Find one of 8 crystals of the Cu3Au type that contain rhodium whose Fermi velocity is 6.60 ×10⁵ m/s, within 0.07 ×10⁵ m/s. You compute the candidates one after another using r2SCAN in GPAW.

The following table shows, for each candidate, the mean nearest-neighbour distance that earlier calculations report.

| candidate | mean nearest-neighbour distance (Å) |
|---|---|
| Al3Rh | 2.7247 |
| TaRh3 | 2.7443 |
| NbRh3 | 2.7435 |
| In3Rh | 3.0342 |
| Ti3Rh | 2.8264 |
| CrRh3 | 2.6894 |
| Ta3Rh | 2.8963 |
| HfRh3 | 2.7786 |

We pick candidates with a simple rule that holds for crystals of the Cu3Au type that contain rhodium: a larger mean nearest-neighbour distance usually comes with a lower Fermi velocity. First you compute HfRh3 and get 4.61 ×10⁵ m/s. The value is too low. Next is Al3Rh, whose mean nearest-neighbour distance of 2.7247 Å is smaller, and the result is 6.56 ×10⁵ m/s. Al3Rh yields 6.56 ×10⁵ m/s and meets the target. This takes two runs in total.